The question here is at which strain along [001] under uniaxial stress the mean nearest-neighbour distance of AlGa2InO6 (Cm) reaches 1.9068 Å, within 0.0006 Å. Calculations with PBE in VASP 6.6.1 answer it. Keep in mind that we can only run the calculations at -2, -1, 0, +1 and +2 %, so the answer has to be one of those settings.

Starting at 0 %, the value is 1.9022 Å. The current result is too low, and stretching a crystal usually moves its atoms apart. Putting those two together, the next setting to try was +1 %. It gave 1.9042 Å. The last two points, joined by a straight line, hit the target at about +2.3 %. The nearest setting to that is +2 %, which comes out at 1.9066 Å. Since this is within the tolerance, the search is finished, with three runs in total.